To find the share of S replaced by Sb at which PtS2 (CdI2 type) has a lattice parameter c of 4.759 Å (within 0.005 Å), I ran a series of vdW-DF3-opt2 calculations in Quantum ESPRESSO. The available settings are limited to 0, 2.78, 5.56 and 8.33 %, so the answer has to be taken from among these.

At 8.33 %, the calculation gives 4.727 Å. An extreme setting was used first, and the value it produced is too low. The remaining options are all on one side, so the next run is at 5.56 %, with the result 4.758 Å. The search ends here, with 4.758 Å at 5.56 %, after two runs.